The minimum direct gap of SnSe2 (CdI2 type) should come to 1.58 eV, within 0.01 eV. The question is which number of layers achieves this, and HSE06 calculations in VASP settle it. The atomic positions and cells come from an earlier relaxation with PBE+D3(BJ). The calculations could be run only at 1, 2, 3 and 5 layers.

A first run at 1 layer returns 1.80 eV.

The first result, from an end of the range, was too high. All remaining settings lie on one side of it. The next choice is 2 layers. That run returns 1.58 eV.

It lies within the tolerance of the target. No further run is needed.